# Screening crystals of three elements by elastic constant C44

The aim is to find, among 12 crystals of three elements, one with an elastic constant C44 of 72.75 GPa, give or take 3.00 GPa. Candidates are calculated one by one with r2SCAN in GPAW 26.7.0. The table below shows each candidate's mean nearest-neighbour distance, as found in earlier calculations.

| candidate | structure | mean nearest-neighbour distance (Å) |
|---|---|---|
| CsPbI3 | cubic perovskite | 3.437 |
| Al3As2P | I-4m2 | 2.422 |
| NaAuSe | P6_3/mmc | 2.796 |
| LiGa2Au | Heusler | 2.740 |
| AlIn2Sb3 | P3m1 | 2.747 |
| Hf3TaC4 | Pm-3m | 2.297 |
| InTlSe2 | I4/mcm | 2.827 |
| ZnHgSe2 | P3m1 | 2.508 |
| Li2InAg | F-43m | 2.838 |
| AgGaS2 | I-42d | 2.363 |
| ZnGeP2 | I-42d | 2.342 |
| CdSnP2 | I-42d | 2.534 |

Earlier results for crystals of three elements show that those with a larger mean nearest-neighbour distance mostly have a lower elastic constant C44, which helps guide the choice.

We start with Al3As2P. Its elastic constant C44 comes out at 60.75 GPa.

Below target. Next is ZnGeP2, chosen for its smaller mean nearest-neighbour distance (2.342 Å), and it gives 71.61 GPa.

This is the crystal we were looking for, found after two runs.